Using VASP with optB88-vdW, we calculate the band gap of 14 crystals that contain chlorine, one at a time, looking for a value of 5.88 eV within 0.20 eV.

The mean atomic mass needs no calculation, as it is known for all candidates. It is shown in the table below.

| candidate | mean atomic mass (u) |
|---|---|
| NbBiCl (P3m1) | 112.4 |
| Cs2SnPbCl6 (P4/mmm) | 80.4 |
| Cu4ICl3 (P-43m) | 60.9 |
| InAuBrCl (Amm2) | 106.8 |
| LiCl (wurtzite) | 21.2 |
| InAgBrCl (Amm2) | 84.5 |
| Cd2PCl (P3m1) | 72.8 |
| InCuBrCl (Amm2) | 73.4 |
| NaLi3Cl4 (Pm-3m) | 23.2 |
| Hg2PCl (P3m1) | 116.9 |
| Rb2BrCl (P4/mmm) | 71.6 |
| NaCl (rock salt) | 29.2 |
| Tl2BrCl (P4/mmm) | 131.0 |
| Sn2NCl (R-3m) | 71.7 |

Earlier results for crystals that contain chlorine show that those with a higher mean atomic mass mostly have a smaller band gap, and we use this to guide the choice. The search begins with InAgBrCl, for which the result is 1.10 eV. The result is below the target, so we move to a crystal with a lower mean atomic mass. We choose LiCl (21.2 u), which gives 5.93 eV. This crystal meets the requirement, so no further candidates need to be checked.